### Solving for biaxial strain in the (001) plane: the volume per atom of Ti2SiGe (C2/m)

At which biaxial strain in the (001) plane does the volume per atom of Ti2SiGe (C2/m) reach 15.72 Å³, within 0.04 Å³? PBE calculations in the unnamed plane-wave code answer this. Only -1.2, 0, +1.2 and +2.4 % are available as settings for the runs.

We start at 0 % and obtain 15.44 Å³. We know that stretching a crystal usually gives it more volume. With the current value too low, this points to +1.2 %, which yields 15.64 Å³. That moves toward the target but falls short, so the next run is at +2.4 %, which yields 15.82 Å³. Between the neighbouring settings +1.2 % and +2.4 % the result passes the target 15.72 Å³, but neither run lands within the tolerance. Of the two, +1.2 % gives the closer value, 15.64 Å³. Interpolating linearly, we place the target at roughly +1.7 %.

Below, the runs appear in the order in which we perform them.

```
strain (%),volume per atom (Å³)
0,15.44
1.2,15.64
2.4,15.82
```